HfO2 (P2_1/c): choosing the biaxial strain in the (100) plane to reach a target effective electron mass

We want to find the biaxial strain in the (100) plane at which HfO2 (P2_1/c) has an effective electron mass of 1.172 mₑ, give or take 0.020 mₑ. The runs use PBE in GPAW. The choice is limited to -1.5, 0, +1.5 and +3 %. Runs at other settings are not possible.

A first run at 0 % yields 1.436 mₑ. Too high so far. We need a second point to see the trend, and a run at -1.5 % gives 1.564 mₑ. Following a straight line through the last two runs leads to roughly +3.1 %. The closest available setting, +3 %, yields 1.186 mₑ. This meets the target of 1.172 mₑ within the tolerance, so no further runs are needed.